Which of the crystals that contain selenium has the wanted density

The target is a density of 7.37 g/cm³, with a tolerance of 0.10 g/cm³. The candidates are 14 crystals that contain selenium. The density comes from AM05 calculations in SIESTA, one crystal at a time. The table below gives the known mean atomic mass of every candidate.

| candidate | structure | mean atomic mass (u) |
|---|---|---|
| Sr2FeWSe6 | Fm-3m | 88.9 |
| CdPbSeS | R3m | 107.7 |
| Cu3SbSe4 | I-42m | 78.5 |
| InCd2AuSe4 | I-42m | 106.6 |
| CuAsSe2 | R3m | 74.1 |
| GeSe2 | I-42d | 76.9 |
| Ga2Se3 | R-3c | 75.3 |
| CdHgTeSe | R3m | 129.9 |
| Zn6Te3Se2S | P31m | 80.4 |
| Cu2HgSnSe4 | I-42m | 95.3 |
| Pb2SeS | P4/mmm | 131.4 |
| ZnCd3TeSe3 | Amm2 | 95.9 |
| Mg3HgSe2S2 | Cmm2 | 61.9 |
| MgCd4HgSe4S2 | Cm | 87.9 |

For crystals that contain selenium, the mean atomic mass and the density mostly rise together. Earlier results show this. The choice of the next candidate follows it.

1. Starting with Cu3SbSe4 gives 5.74 g/cm³.
2. The result is below the target. The next candidate should have a higher mean atomic mass. CdPbSeS, at 107.7 u, gives 7.35 g/cm³.

The crystal meets the target. No further candidates are needed.